Finding the pressure that gives Ca2ScNbO6 (P4/mmm) a target lattice parameter a

At which pressure does the lattice parameter a of Ca2ScNbO6 (P4/mmm) reach 4.0010 Å, within 0.0020 Å? Answered by MACE-MPA-0 calculations in MACE. Choice of setting is restricted to 0, 1.5, 3 and 4.5 GPa.

Beginning at 3 GPa: 4.0132 Å.

Value too high. Because pressure usually shortens the lattice parameters, the search moves to 4.5 GPa. Result: 4.0021 Å. The target of 4.0010 Å is met within tolerance, so the search stops here.